Finding the right biaxial strain in the (0001) plane for a chosen volume per atom in Pd2Si (P-62m)

The task is to find the biaxial strain in the (0001) plane at which Pd2Si (P-62m) has a volume per atom of 14.013 Å³, within 0.009 Å³, using r2SCAN calculations in the unnamed plane-wave code. The search is confined to -3, -2, -1 and 0 %, as these are the only settings at which runs can be made.

A first calculation is made at 0 %. It returns 14.106 Å³. The result so far is too high, and physics points the way: stretching a crystal usually gives it more volume. Moving accordingly to -1 % gives 14.040 Å³.

The direction was right but the distance was not, so -3 % comes next, with a result of 13.930 Å³. The target lies between the results at -3 % and -1 %, so the next run is at -2 %, between the two. It gives 14.014 Å³. This lands close enough to the target of 14.013 Å³, and the search stops there.